### Results of the formation energy search over crystals that contain tantalum

Among 15 crystals that contain tantalum, I looked for one with a formation energy of −1.058 eV/atom, within 0.100 eV/atom, calculating one at a time with PBEsol in GPAW 26.7.0.

For guidance I had the mean atomic mass of all candidates already, as in this table.

```json
[
  {"candidate": "ScTaO4 (P2/c)", "mean atomic mass (u)": 48.32},
  {"candidate": "Ta3V3AsP5 (Cm)", "mean atomic mass (u)": 77.12},
  {"candidate": "Ta3Co2Mo (Fmm2)", "mean atomic mass (u)": 126.11},
  {"candidate": "TaAl3O7 (C222_1)", "mean atomic mass (u)": 33.99},
  {"candidate": "TaAs (P6_3/mmc)", "mean atomic mass (u)": 127.94},
  {"candidate": "TaVO5 (P2/m)", "mean atomic mass (u)": 44.56},
  {"candidate": "TaNb2P3 (Cm)", "mean atomic mass (u)": 76.61},
  {"candidate": "Ta4Nb2N3 (C2/m)", "mean atomic mass (u)": 105.74},
  {"candidate": "Ti2TaWN4 (P3m1)", "mean atomic mass (u)": 64.57},
  {"candidate": "Ta2Mo (P-3m1)", "mean atomic mass (u)": 152.62},
  {"candidate": "TaCuAg2Se4 (P-42m)", "mean atomic mass (u)": 97.02},
  {"candidate": "TiTaNb2 (P4mm)", "mean atomic mass (u)": 103.66},
  {"candidate": "TaMnC (I-4m2)", "mean atomic mass (u)": 82.63},
  {"candidate": "HfTaC2 (R-3m)", "mean atomic mass (u)": 95.87},
  {"candidate": "Ta2Se5 (C2/m)", "mean atomic mass (u)": 108.11}
]
```

The guide here was a trend from earlier results for crystals that contain tantalum, in which a higher mean atomic mass mostly comes with a higher formation energy. I started with HfTaC2, which gave −0.877 eV/atom. The value was above the target. Going to a lower mean atomic mass meant TaMnC, at 82.63 u, which gave −0.087 eV/atom. That moved away from the target. So for TaMnC the mean atomic mass alone doesn't decide it. Since the result was too high, I moved to a crystal with a lower mean atomic mass, TaVO5 (44.56 u), and got −2.461 eV/atom. A linear estimate from the last two results gives a mean atomic mass of about 67.06 u. The nearest candidate still left was Ti2TaWN4 (64.57 u), which gave −1.285 eV/atom. A straight line through the last two results puts the target at a mean atomic mass of about 68.43 u. Of the candidates left, TaNb2P3 comes nearest (76.61 u), and it gave −1.086 eV/atom. That puts it within the tolerance, so I stopped the search with this crystal.